# Searching crystals that contain antimony for a wanted minimum direct gap

We look among 11 crystals that contain antimony for one with a minimum direct gap of 0.694 eV, within 0.100 eV. Each candidate is calculated separately with PBE in the unnamed code.

The volume per atom of every candidate is already known from previous calculations. The values are collected here:

```
candidate	structure	volume per atom (Å³)
K4NbSbO6	P3	18.1
AlGaSbP	P3m1	25.1
Ba2InSbO6	R-3	14.7
Al4SbAsP2	Amm2	23.6
Li2NbSbO6	R3	10.7
Li2PbSb2O7	I4/mmm	12.4
KSbO3	R-3	16.1
Ca2TaSbO6	I4/m	14.0
Al12SbAs9P2	Pm	23.5
Ba2LuSbO6	Fm-3m	15.0
Al3InSb2P2	R3m	26.7
```

What we know from crystals that contain antimony is that a larger volume per atom tends to come with a smaller minimum direct gap. The choice of candidates follows from this.

The first candidate is K4NbSbO6, and its minimum direct gap comes out as 2.893 eV. The value exceeds the target, so AlGaSbP, with a larger volume per atom of 25.1 Å³, comes next and gives 0.185 eV. A straight line through the last two results puts the target at a volume per atom of about 23.8 Å³. Of the crystals left, Al4SbAsP2 comes nearest (23.6 Å³), and it gives 0.668 eV. The search ends here, since this is the crystal we wanted.